Screening crystals that contain silicon for a target minimum direct gap

We look for a crystal with a minimum direct gap of 3.2 eV, within 0.2 eV, among 14 crystals that contain silicon. Each candidate is calculated separately with PBE, using VASP 6.6.1. The mean nearest-neighbour distance of each candidate is already known from earlier calculations and is listed in the table below.

| candidate | structure | mean nearest-neighbour distance (Å) |
|---|---|---|
| LaNbSi2O8 | I-4m2 | 1.756 |
| Si2Sn | Imm2 | 2.454 |
| Y2Si2O7 | P2_1/m | 1.739 |
| Si10GeSn | Cm | 2.380 |
| ZrSiGe4N8 | C2/m | 1.936 |
| HfSi4GeN8 | R3m | 1.872 |
| Hf3Si3N8 | C2 | 1.806 |
| SiO2 | Cc | 1.621 |
| Y12SiO20 | I23 | 2.105 |
| BaSc2Si2 | P4mm | 2.787 |
| Al2Ga2SiO8 | C2/m | 1.832 |
| ZrZn4Si2GeN8 | P1 | 1.867 |
| Sc2CdSi2O8 | P-3c1 | 1.743 |
| Ti2PdPtSiGe | Pmm2 | 2.555 |

Previous work on crystals that contain silicon indicates that a larger mean nearest-neighbour distance usually accompanies a smaller minimum direct gap. This relation helps decide which candidate to try next.

The search starts with Y2Si2O7. Its calculated minimum direct gap is 5.3 eV. To bring the value down toward the target, we move to a larger mean nearest-neighbour distance with Y12SiO20, whose mean nearest-neighbour distance is 2.105 Å. Its result is 3.2 eV. This is the crystal the search was looking for, so no further candidates need to be checked.